The biaxial strain in the (001) plane is varied until the product of resistivity and mean free path of Ta (bcc) equals 4.203 ×10⁻¹⁶ Ω m² to within 0.007 ×10⁻¹⁶ Ω m². Each run is a calculation with PBEsol in the unnamed plane-wave code. Runs can be carried out at 0, +1, +2 and +3 % only.

The first run, at 0 %, gives 4.135 ×10⁻¹⁶ Ω m².

With the first run placed at the limit of the range and its value below the target, the choice of direction is fixed. The workflow proceeds to +2 %, for which the result is 4.207 ×10⁻¹⁶ Ω m².

As this lies within the tolerance, the search terminates here.